For Li2AuSn (F-43m), the pressure giving a lattice parameter a of 6.1789 Å within 0.0200 Å is located by calculations with LDA in GPAW. Calculations are available only at the following settings: 0, 4, 8 and 16 GPa.

Run 1 is made at 0 GPa and gives 6.3695 Å.

It is known that pressure usually shortens the lattice parameters. As the value was too high, the search moved to 8 GPa, and the result was 6.1858 Å.

This meets the target within the tolerance. In total, two runs were needed.